# Screening crystals of four elements for a chosen value of the minimum direct gap

Among 16 crystals of four elements, the aim is to find one with a minimum direct gap of 2.5 eV, within 0.2 eV, calculating one candidate at a time with PBEsol in VASP 6.6.1. Listed in the following table is the mean nearest-neighbour distance of each candidate, as obtained in earlier calculations.

```
candidate   structure  mean nearest-neighbour distance (Å)
ThZrTiO6           Cm                                1.996
HfAl2PbO6       I-42m                                1.992
Sc2SiGeO7          Cm                                1.753
Mg3BeSeS3         R3m                                2.330
KAuC2N2           R-3                                1.577
ZnHg2PbS4         R3m                                2.500
LuYAl2O6           R3                                1.996
KLaHf2O6         Pmm2                                2.173
LaSc3B4O12        R32                                1.536
Al3Cu2AgO6       C2/m                                1.888
Sc2InB2N5        R-3m                                2.060
KAlGeO4          P31c                                1.916
BaHfBi2O6         R32                                2.145
K2PtI3Br         Amm2                                2.783
Al2In2AsP3        R3m                                2.439
Sc2GaIn2N5       Imm2                                2.204
```

Within crystals of four elements, earlier results show that the minimum direct gap is mostly smaller where the mean nearest-neighbour distance is larger. This tendency guides the selection.

A first calculation for BaHfBi2O6 yields 0.6 eV. Next comes KAuC2N2, chosen for its smaller mean nearest-neighbour distance of 1.577 Å because the last result was too low, and it yields 2.4 eV. Since the result is close enough to the target of 2.5 eV, this is the crystal sought, found after two runs.